# Determination of the biaxial strain in the (100) plane at which Zr2CN (P4/mmm) attains a specified volume per atom

For Zr2CN (P4/mmm), the biaxial strain in the (100) plane is to be found at which the volume per atom equals 13.266 Å³ within 0.040 Å³. Runs are made with PBE in CP2K 2026.2. Calculations are available only at the settings -1.5, 0, +1.5 and +3 %.

The initial run is carried out at 0 % and gives 12.716 Å³. The current value being too low, the next setting is taken on the side indicated by the fact that stretching a crystal usually gives it more volume. At +1.5 %, 12.998 Å³ is found. On a straight line through the last two results the target lies near +2.9 %. This is approximated by +3 %, which gives 13.286 Å³. The result agrees with the target, 13.266 Å³, to within the tolerance. The search is therefore stopped.

The calculations referred to above are collected in the table that follows, listed in sequence.

| strain (%) | volume per atom (Å³) |
|---|---|
| 0 | 12.716 |
| 1.5 | 12.998 |
| 3 | 13.286 |